We seek the strain along [1-100] under uniaxial stress at which the volume per atom of CdSnSb2 (R3m) reaches 34.44 Å³ within 0.01 Å³, using calculations with PBEsol in the unnamed plane-wave code. The accessible settings are limited to -0.75, 0, +0.75 and +1.5 %.

We start at 0 %, which gives 34.33 Å³. +1.5 % is chosen next because the value is too low and stretching a crystal usually gives it more volume. It gives 34.46 Å³. Between 0 % and +1.5 % the result must pass the target, so we run at +0.75 % in between, obtaining 34.40 Å³. The search ends without a match: +0.75 % and +1.5 % are adjacent settings whose results bracket 34.44 Å³, but both lie outside the tolerance. +1.5 % comes closest, at 34.46 Å³, and a straight line between the two results meets the target near +1.25 %.